For PtS (P4_2/mmc), we look for the share of Pt replaced by Pd that brings the volume per atom to 18.836 Å³, within 0.008 Å³. Each run uses r2SCAN in VASP 6.6.1. Here the calculations cover 0, 25, 50, 75 and 100 % and no other settings.

At 50 %, our first calculation gives 18.754 Å³. That lands below the target. To see which way to go, we run a second time at 75 % and get 18.799 Å³. A straight line through our last two results says about 96 %. We pick 100 %, the setting nearest to it, and get 18.840 Å³. This one lands close enough to 18.836 Å³, inside the tolerance, and the search ends.